For LiNb2AgO6 (R32), we searched for the strain along [0001] under uniaxial stress at which the volume per atom equals 11.278 Å³ to within 0.005 Å³, using PBEsol as implemented in VASP. Runs could be performed only at -1, 0, +1 and +2 %.

Starting at 0 %, we obtain 11.316 Å³.

At this point the value is too high. It is known that stretching a crystal usually gives it more volume. Following this, we chose −1 %, which gives 11.280 Å³.

This value is close enough to the target of 11.278 Å³, and no further runs are needed.